Progress on finding the share of Se replaced by Te that gives HfSeS (single layer) the wanted lattice parameter b

Our aim was to locate the share of Se replaced by Te at which HfSeS (single layer) has a lattice parameter b of 11.3914 Å, allowing a deviation of 0.0200 Å, and we did this through a series of PBE calculations in CP2K 2026.2. The calculations could only be carried out at 0, 33.3, 50, 83.3 and 100 %, so the answer has to be read from these settings.

The first run, at 100 %, gave 11.4459 Å.

After the first run, made at an extreme of the range, came out too high, the direction of the search was fixed, and the following run at 83.3 % produced 11.3802 Å.

That is close enough to the target of 11.3914 Å, and no further runs were needed.